We want to find the pressure at which Ge9Sn (Imm2) has a lattice parameter a of 4.020 Å, give or take 0.006 Å. The runs use PBE+D3 in CP2K 2026.2. The settings available for a run are 0, 2, 4 and 6 GPa, and nothing in between.

The first run, at 4 GPa, gives 4.052 Å.

We know that pressure usually shortens the lattice parameters. With the current value too high, the workflow steps to 6 GPa and obtains 4.017 Å.

This is within the tolerance of the target, so the search stops here.